Exercise: setting the mean nearest-neighbour distance of BaSrZr2O6 (Pmm2) by changing the biaxial strain in the (001) plane

We want to know at which biaxial strain in the (001) plane the mean nearest-neighbour distance of BaSrZr2O6 (Pmm2) comes to 2.231 Å, allowing 0.002 Å either way. PBE calculations in the unnamed plane-wave code will tell us. The settings you can choose from are -1.5, -0.75, 0, +0.75 and +1.5 %, and nothing in between can be run.

Our first run is at +0.75 %. The result is 2.241 Å.

The current value is too high. We know that stretching a crystal usually moves its atoms apart. That points to 0 % as the next setting, and it gives 2.231 Å.

We are within the tolerance now, so the search stops here after two runs.